# The defect formation energy across oxygen vacancies: looking for a given value

Which of 10 oxygen vacancies has a defect formation energy of 2.454 eV, within 0.200 eV? To find out, I calculated the defect formation energy for one candidate at a time. I used r2SCAN in VASP.

Earlier calculations provide the outward shift of the neighbours of all candidates. These values are listed below.

| candidate | crystal structure | defect | mean outward shift of neighbours (Å) |
|---|---|---|---|
| SiGeSn2O8 | C2 | O vacancy (site 3 of 4), cell of 23 atoms | −0.1 |
| SnO2 | P3_221 | O vacancy, cell of 26 atoms | −0.3 |
| MgO | wurtzite | O vacancy, cell of 35 atoms | 0.0 |
| SiGeO4 | P-42_1m | O vacancy (next to 1 Ge and 2 Si), cell of 23 atoms | 0.0 |
| MgZnO2 | Pmc2_1 | O vacancy (site 2 of 2), cell of 31 atoms | −0.1 |
| ZrHf3O8 | I-42m | O vacancy (site 1 of 2), cell of 23 atoms | 0.0 |
| YTaSi2O8 | I-4 | O vacancy (site 1 of 2), cell of 23 atoms | −0.1 |
| K6Si2O7 | P2_1/c | O vacancy (site 2 of 4), cell of 29 atoms | −0.1 |
| MgZn2Cd3O6 | P3m1 | O vacancy (site 3 of 6), cell of 35 atoms | −0.2 |
| MgTiAl2O6 | P-3m1 | O vacancy (next to 1 Al), cell of 39 atoms | −0.1 |

We use a trend to guide the search. For oxygen vacancies, earlier results link a larger outward shift of the neighbours to a higher defect formation energy in most cases.

The first candidate is the O vacancy in YTaSi2O8. Its defect formation energy comes out as 6.066 eV. Since the value is too high, the search moves to a smaller outward shift of the neighbours. The next candidate is the O vacancy in SnO2, with −0.3 Å. It gives 0.150 eV. Following a linear estimate, the target should lie at an outward shift of the neighbours of about −0.2 Å. No remaining crystal is closer to this than the O vacancy in MgZn2Cd3O6, at −0.2 Å. Its result is 2.486 eV. The target of 2.454 eV is met within the tolerance. The search over crystals took three runs.